The goal is to find the biaxial strain in the (001) plane that gives TaNbW2 (P2/m) a strain normal to the plane of 1.34 %, within 0.20 %. Calculations with MACE-MPA-0 in MACE 0.3.16 are used for this. Results can be computed for -2, -1, +1 and +2 %, but not for any other setting.

I started at +2 %. This gives -2.21 %. So far the result is too low. Since a crystal that is stretched in a plane usually gets thinner across it, the next setting should be +1 %. The run with +1 % gives -1.17 %. A straight line through the last two runs reaches the target at about -1.4 %. The nearest available setting is -1 %. It gives 1.30 %. This result is within the tolerance of the target. The search ends here.